Screening crystals of the Cu3Au type that contain molybdenum for a specified minimum optical phonon frequency

The question was which of 9 crystals of the Cu3Au type that contain molybdenum has a minimum optical phonon frequency of 207 cm⁻¹, within 2 cm⁻¹. The minimum optical phonon frequency was calculated with PBEsol in VASP, for one candidate at a time.

Below, each candidate is given with its mean atomic mass, which was known in advance.

```
candidate  mean atomic mass (u)
PdMo3                     98.57
CuMo3                     87.85
AlMo3                     78.71
NiMo3                     86.64
AgMo3                     98.93
PtMo3                    120.73
Al3Mo                     44.22
TaMo3                    117.20
Co3Mo                     68.19
```

For crystals of the Cu3Au type that contain molybdenum, a higher mean atomic mass has been found in earlier results to go mostly with a lower minimum optical phonon frequency. The choice was guided by this.

The first calculation was done for PtMo3 and gave a minimum optical phonon frequency of 146 cm⁻¹. To bring the result up, AlMo3 was taken next, as its mean atomic mass of 78.71 u is lower. It gave 153 cm⁻¹. Too low a result was obtained, and the next candidate, Al3Mo, was picked for its lower mean atomic mass of 44.22 u. Its result is 206 cm⁻¹. With this value the target of 207 cm⁻¹ is reached within the tolerance, and this crystal was taken as the answer after three runs.